**Finding the strain along [010] under uniaxial stress that gives AlGa2N3 (Cmc2_1) the wanted electronic permittivity**

I wanted to find the strain along [010] under uniaxial stress at which AlGa2N3 (Cmc2_1) had an electronic permittivity of 5.42, to within 0.01, and ran PBEsol calculations in VASP 6.6.1 to find it. The set of settings open to calculation was 0, +1.2, +2.4 and +3.6 %, and nothing else.

At +1.2 %, the first result was 5.35. This was too low. With only one result I could not tell which way to move, so the second run was at 0 %, giving 5.33.

Wrong direction. The next run, at +2.4 % on the other side, gave 5.38. From a linear estimate based on the last two runs, the target lay at about +4.3 %. I used +3.6 %, the nearest setting available, and got 5.42. That was within the tolerance of the target, so the search stopped there.

All runs mentioned so far are collected below in the order they were carried out.

| strain (%) | electronic relative permittivity |
|---|---|
| 1.2 | 5.35 |
| 0 | 5.33 |
| 2.4 | 5.38 |
| 3.6 | 5.42 |